At what biaxial strain in the (001) plane does the minimum direct gap of In2O3 (Pbcn) reach 1.524 eV, within 0.004 eV? Calculations with r2SCAN in VASP answer this. Calculations can be done for 0, +0.5, +1 and +1.5 % and for no other setting.

We start at 0 % and get 1.551 eV. The result is too high, and the first run sat at the edge of the range. So only one direction is left. Running +1 % gives 1.497 eV.

The linear estimate from the last two runs is about +0.50 %. We take +0.5 %, the nearest available, and obtain 1.525 eV. This meets the target, 1.524 eV, within the tolerance. The search took three runs.